Which of 12 lead-doped crystals had a substitution energy of 2.62 eV, within 0.20 eV? To find out, we calculated the substitution energy of one candidate at a time, using SevenNet-0 in SevenNet 0.13.0.

For each candidate, the distance to the site's neighbours was available from earlier calculations, and we gathered these values into the table below.

| candidate | crystal structure | defect | mean distance to neighbours (Å) |
|---|---|---|---|
| GaAlN2 | C222 | Pb-doped, −0.5% biaxial strain in the (110) plane, cell of 32 atoms | 2.19 |
| Al2O3 | R-3c | Pb-doped, cell of 40 atoms | 2.21 |
| K2NaInP2 | C2/c | Pb-doped, cell of 24 atoms | 2.83 |
| Hf3Ti3C2N4 | Cm | Pb-doped, cell of 36 atoms | 2.44 |
| ZnSe | wurtzite | Pb-doped, cell of 36 atoms | 2.83 |
| AlGa2In2P5 | R3m | Pb-doped, cell of 30 atoms | 2.65 |
| YbBiSb | Amm2 | Pb-doped, cell of 36 atoms | 3.55 |
| GaW3 | Pm-3n | Pb-doped, cell of 32 atoms | 2.89 |
| TiAlO3 | R-3 | Pb-doped, cell of 40 atoms | 2.41 |
| AlGa5N6 | P3m1 | Pb-doped, cell of 48 atoms | 2.19 |
| TaNbWP3 | P3m1 | Pb-doped, cell of 24 atoms | 2.77 |
| W | bcc | Pb-doped, cell of 54 atoms | 2.84 |

Among lead-doped crystals, a larger distance to the site's neighbours had mostly gone together with a lower substitution energy in earlier results. This pattern helped us decide which candidate to try.

We started with Pb-doped Al2O3. Its substitution energy was 7.80 eV. The last value was too high, so we looked for a larger distance to the site's neighbours. With 2.89 Å, Pb-doped GaW3 fit, and it gave 2.59 eV. Since this matched the target of 2.62 eV closely enough, we had found the crystal we wanted.